The ionisation energy of 14 films with (11-20) faces is not yet known. One with 6.03 eV, within 0.06 eV, is wanted. They are calculated one at a time with PBE in CP2K. The crystal structures used here were relaxed beforehand with PBEsol. Earlier calculations provide the band gap of every candidate. The table shows them.

```
candidate          crystal structure             film  band gap (eV)
Ge4SnTe4Se(11-20)                R3m            8.4 Å            0.6
Cd4HgSe4S(11-20)                 R3m            4.3 Å            1.9
Si2Ge(11-20)                    P3m1  5.8 Å, H-capped            1.6
ScAl2P3(11-20)                 P-6m2            3.6 Å            0.5
Ga5As3P2(11-20)                  R3m            5.9 Å            0.3
MgAlInO4(11-20)                  R3m            4.9 Å            1.8
Hf2NiPtGe2(11-20)                R3m            4.2 Å            0.3
SiGe(11-20)                     R-3m  7.9 Å, H-capped            1.3
LiAlS2(11-20)                   P3m1            9.4 Å            2.3
LiNbO3(11-20)                    R-3            5.2 Å            3.7
GaInSbAs(11-20)                  R3m            8.6 Å            0.9
Li2HCl(11-20)                   R-3m            5.0 Å            3.4
ZnHgS2(11-20)                   P3m1            7.9 Å            1.6
ZnSiN2(11-20)                    R3m            9.2 Å            1.3
```

Earlier results for films with (11-20) faces show that a larger band gap mostly goes with a higher ionisation energy. This guides the choice among the candidates. The search starts with Hf2NiPtGe2(11-20), whose ionisation energy is 3.96 eV. The result lies below the target. Next is Li2HCl(11-20), with a larger band gap of 3.4 eV. It gives 5.20 eV. The result is below the target, so a crystal with a larger band gap comes next. This is LiNbO3(11-20), with 3.7 eV. Its result is 7.10 eV. Nothing was found in three runs. By the search rule and the results so far, the band gap of the wanted crystal lies between 3.4 eV and 3.7 eV. No candidate left to try falls there. The closest was Li2HCl(11-20)'s, 5.20 eV.